The aim is to identify, among 8 crystals of space group Cc that contain sulfur, a crystal whose lattice parameter c is 7.08 Å within 0.05 Å. Candidates are calculated sequentially with SevenNet-0, using SevenNet 0.13.0.

Known values of the mean atomic mass are available for all candidates and are given in the following table.

| candidate | mean atomic mass (u) |
|---|---|
| Cd2SeS | 83.96 |
| InCuSeS | 72.35 |
| Li2GeS3 | 30.45 |
| GaCdCuS3 | 56.98 |
| Al2TeSeS | 58.52 |
| AgHgAsS3 | 79.93 |
| Cd3Se2S | 87.87 |
| Ga2TeSeS | 75.62 |

Within crystals of space group Cc that contain sulfur, earlier results associate a higher mean atomic mass mostly with a larger lattice parameter c, which guides the choice. The first candidate is GaCdCuS3, with a calculated lattice parameter c of 6.81 Å. Since the value falls short of the target, the search moves to a higher mean atomic mass and takes InCuSeS (72.35 u). Its result is 7.01 Å. Joining the two latest results by a straight line gives a mean atomic mass of roughly 77.73 u for the target. Among those left, Ga2TeSeS, with 75.62 u, lies nearest. Its result is 7.35 Å. The search ends without a match. Given the results so far and the rule that guided the search, the wanted crystal should have a mean atomic mass between 72.35 u and 75.62 u, yet none of the untried candidates falls in that interval. The closest result was that of InCuSeS, at 7.01 Å.